Sought: the strain along [001] under uniaxial stress at which the transverse strain of Na2SrGeS4 (I-42m) reaches 0.77 %, within 0.08 %. This is answered by calculations with MACE-MPA-0 in MACE. Runs can be performed at the following settings only: -3, -1.5, +1.5 and +3 %.

The first run is made at −1.5 %. Result: 0.37 %.
So far the result is too low. It is known that a crystal that is stretched in one direction usually shrinks across it. The next setting was therefore −3 %, which gave 0.73 %.
With this, the target of 0.77 % is matched within the tolerance. The search ends here.